Here is how I searched 11 crystals of space group P3m1 that contain sulfur for a maximum zone-centre phonon frequency without LO shift of 274 cm⁻¹, within 3 cm⁻¹. The runs used PBE in the unnamed code, one candidate at a time.

From earlier calculations, the candidates have the following bulk moduli.

| candidate | bulk modulus (GPa) |
|---|---|
| Zn3Cd3Se5S | 50.60 |
| CdHgTeS | 39.58 |
| ZnCd5SeS5 | 52.90 |
| Zn2Hg2SeS3 | 53.86 |
| Hg6TeSe4S | 41.22 |
| Zn6TeSe4S | 54.93 |
| CdHgSeS | 47.05 |
| Cd6TeSe4S | 43.33 |
| ZnHg2SeS2 | 50.76 |
| Cd3Hg3Se5S | 44.48 |
| Mg6TeSe4S | 43.71 |

I chose by bulk modulus. In earlier results for crystals of space group P3m1 that contain sulfur, crystals with a higher bulk modulus mostly have a higher maximum zone-centre phonon frequency without LO shift.

1. CdHgSeS came first, with a result of 232 cm⁻¹.
2. The value was too low, so the next candidate needed a higher bulk modulus. ZnCd5SeS5 has 52.90 GPa. Its result was 284 cm⁻¹.
3. A straight line through the last two results puts the target at a bulk modulus of about 51.77 GPa. Of those left, ZnHg2SeS2 comes nearest, at 50.76 GPa. It gave 272 cm⁻¹.

This one fits, so I stopped here.